Which of 13 crystals that contain ruthenium has a maximum atomic spin moment of 4.14 μB, within 0.20 μB? Candidates are calculated one at a time with PBE+U in VASP.

For each candidate, the volume per atom has been calculated before. These values are summarised in the table that follows.

```
candidate    structure  volume per atom (Å³)
BaCo3Ru4O12       Im-3                  10.9
Ca3VRuO7          I4mm                  12.2
YVRu2O7           C2/c                  11.3
GdIn2Ru4Sn4      I-42m                  21.8
Eu2Mn2RuGe5       Ibam                  19.0
Ba2FeRuO6        P-3m1                  13.7
Co5RuO8             Cm                  10.9
Ba4CoRuO8         Cmmm                  15.8
GdCu8Au2Ru    P6_3/mmc                  14.7
Li3VRuO5           P-1                   9.2
MgMnRu3O8       P6_3mc                  11.8
Gd3Ru6Sn2B2      P-62m                  18.3
Eu2Ga5Ru3         Ibam                  19.2
```

Earlier results for crystals that contain ruthenium show that those with a larger volume per atom mostly have a larger maximum atomic spin moment. This guides the choice among the candidates.

The first calculation, for Co5RuO8, gives 2.68 μB. The value lies below the target. The next choice is Ba2FeRuO6, with a larger volume per atom of 13.7 Å³. It gives 4.24 μB. The crystal therefore meets the target. No further candidates were examined.